## Finding the strain along [010] under uniaxial stress that gives Mg2Cu (Fddd) a target uniaxial stress

Calculations with PET-OMat-S, done in UPET, are used to find the strain along [010] under uniaxial stress at which the uniaxial stress of Mg2Cu (Fddd) comes to −0.83 GPa, within a tolerance of 0.20 GPa. For reference, the available settings are -2, -1, +1 and +2 %, and no others.

A first run is made at +1 %. The result is 0.76 GPa. It is known that more stretching needs more tensile stress. With the current value too high, the next setting to try is −1 %, which yields −0.81 GPa. With this, the target of −0.83 GPa is reached within the tolerance, and no further runs are needed.